Finding a target effective hole mass among crystals that contain zinc

Using VASP with LAK, candidates from 12 crystals that contain zinc are calculated one by one until one has an effective hole mass of 0.307 mₑ within 0.030 mₑ. Prior to these calculations, r2SCAN was used to relax the structures.

Listed below is the band gap for each candidate, taken from earlier calculations.

```
candidate,band gap (eV)
Zn2Cd3HgS6 (Cm),1.7
Zn2CdS3 (Cmc2_1),2.7
Zn2Cd3HgTe6 (Cm),0.9
ZnMoO4 (I4_1/a),2.2
ZnCd7Se8 (P3m1),1.5
Zn4CdO5 (I-4m2),0.9
ZnGaInTe4 (I-4),1.6
MgZn4O5 (I-4m2),1.8
Zn2CdSe3 (Cmc2_1),2.0
Mg2Zn5CdO8 (Cm),1.5
Zn2Cd3HgSe6 (Cm),1.1
Mg3Zn3SeS5 (P3m1),2.8
```

For crystals that contain zinc, a larger band gap has mostly gone with a larger effective hole mass in earlier results. The choice is guided by that.

For Mg3Zn3SeS5, the first candidate, the effective hole mass is 0.524 mₑ.

That is too high, so a crystal with a smaller band gap is next: Zn2CdS3, whose band gap is 2.7 eV. It gives 0.518 mₑ.

Since the result exceeds the target, ZnMoO4 follows, with a smaller band gap of 2.2 eV, and yields 3.084 mₑ.

This time the rule fails: ZnMoO4 moves away from the target, so more than band gap is at play. The search proceeds. With the value too high, Zn2Cd3HgTe6 is tried next for its smaller band gap of 0.9 eV. Result: 0.226 mₑ.

Too low. Turning to a larger band gap, the next candidate is ZnCd7Se8 (1.5 eV), which gives 0.349 mₑ.

Too high. Turning to a smaller band gap, the next candidate is Zn2Cd3HgSe6 (1.1 eV), which gives 0.299 mₑ.

With a result matching 0.307 mₑ, this crystal is the one looked for. It took six runs.